## A wanted minimum direct gap and where to find it among crystals that contain titanium

In this example we search 11 crystals that contain titanium for a minimum direct gap of 4.336 eV, allowing 0.100 eV, and we calculate the minimum direct gap of one candidate at a time with HSE03 in VASP. The geometries entering these calculations come from a prior relaxation with LDA. As a guide, the following table gives the known mean atomic mass of each candidate.

```
candidate	structure	mean atomic mass (u)
MgTiO3	R-3	24.0
ZrHf2TiO8	P-42m	52.0
MgTiBi2O6	R3	58.6
Ba2TiPbO6	Amm2	62.6
ZrHf2TiS8	P-42m	62.7
ZrHf2TiSe8	P-42m	94.0
BaTiO3	cubic perovskite	46.6
Ba2ZrTiO6	Amm2	51.0
TiO2	I4_1/amd	26.6
TiSnO4	I-4m2	38.4
TiO2	C2/m	26.6
```

Earlier results for crystals that contain titanium show that those with a higher mean atomic mass mostly have a smaller minimum direct gap, and this guides our choice among the candidates. The search opens with MgTiBi2O6, whose calculated minimum direct gap is 3.722 eV. To raise the result, a candidate with a lower mean atomic mass is selected: Ba2ZrTiO6 (51.0 u), giving 4.387 eV. This crystal thus meets the target of 4.336 eV within the tolerance, and the search is complete after two runs.